Question: which biaxial strain in the (0001) plane gives Ge2Sb2Te5 (P-3m1) a minimum direct gap of 0.333 eV, to within 0.007 eV? Runs with FLEUR at the LDA level settle it. All crystal structures had been relaxed with rev-vdW-DF2 before these calculations. Runs are available only at -1.5, 0, +1.5 and +3 %.

At +1.5 %, the starting value is 0.247 eV.

Since the value is too low and one run leaves the direction open, we test +3 % and get 0.197 eV.

From a straight line through the last two runs, the estimate is −1.1 %. The run at −1.5 %, nearest to it, gives 0.333 eV.

The target, 0.333 eV, is met within tolerance, and the search ends.